Calculations with r2SCAN+rVV10 in the unnamed code are carried out at several values of the strain along [010] under uniaxial stress until the band gap of MoO3 (P2_1/m) lies within 0.009 eV of 2.202 eV. The settings open to calculation are restricted to -0.8, 0, +0.8 and +1.6 %.

At 0 %, the starting point, the result is 2.326 eV.

This is too high, and a single run cannot show which way to move, so a second run is made at +0.8 %. It gives 2.260 eV.

A straight line through the last two runs reaches the target at about +1.50 %. The nearest available setting, +1.6 %, gives 2.203 eV.

This falls within the tolerance of the target, so the search ends.